### Screening crystals of space group Pm for a target mean nearest-neighbour distance

The aim of this search is to find which of 10 crystals of space group Pm has a mean nearest-neighbour distance of 2.56 Å, within 0.03 Å. The mean nearest-neighbour distance is calculated for one candidate at a time with PET-OMAD-S in UPET 0.3.1.

The search can draw on the mean atomic mass, which is known for each candidate and listed below.

```
candidate   mean atomic mass (u)
TiTa2CN2                    75.0
SiGe5Sn2                    78.6
PdPtSiGe                   100.6
MgGeTe3                     95.9
ScAl2InN4                   33.7
Hf3NbAlSi3                  92.5
In4AsP3                     78.4
SiSn                        73.4
TaSbO5                      54.7
TaNbO5                      50.6
```

The choice among the candidates draws on earlier results for crystals of space group Pm, in which those with a higher mean atomic mass mostly also have a larger mean nearest-neighbour distance.

The first candidate is SiGe5Sn2, whose mean nearest-neighbour distance comes out as 2.49 Å.

As the value is too low, the search moved to a higher mean atomic mass, taking Hf3NbAlSi3 (92.5 u). The outcome was 2.56 Å.

The result matches the target of 2.56 Å, so this is the crystal that was looked for.